# Searching films with (110) faces for a chosen surface energy

This search goes through 11 films with (110) faces to find one whose surface energy is 0.605 J/m², within 0.100 J/m². Candidates are run one at a time with PBE in SIESTA. We start from the mean nearest-neighbour distance of the candidates, taken from earlier calculations and collected in the table below.

| candidate | crystal structure | film | mean nearest-neighbour distance (Å) |
|---|---|---|---|
| InAuSn(110) | C2/m | 10.7 Å | 2.86 |
| SrCl2(110) | fluorite | 22.0 Å | 3.01 |
| CdS(110) | zinc blende | 6.3 Å | 2.52 |
| Co(110) | fcc | 5.0 Å | 2.40 |
| BN(110) | zinc blende | 6.4 Å | 1.52 |
| Na2Se(110) | antifluorite | 4.8 Å | 2.86 |
| In2Si2O7(110) | C2/m | 15.7 Å | 1.75 |
| AlP(110) | zinc blende | 9.7 Å | 2.37 |
| TiSnSe4(110) | Imma | 5.3 Å | 2.53 |
| AlCu(110) | P4/mmm | 8.2 Å | 2.60 |
| BaTe(110) | rock salt | 14.7 Å | 3.44 |

For films with (110) faces, earlier results suggest that the surface energy is mostly lower when the mean nearest-neighbour distance is larger. The choice of candidates follows this trend.

First up is BN(110), with a result of 3.070 J/m². Since the value is too high, we pick InAuSn(110), whose mean nearest-neighbour distance is larger at 2.86 Å. The calculation gives 0.633 J/m². This crystal therefore meets the target of 0.605 J/m², and the search is complete after two runs.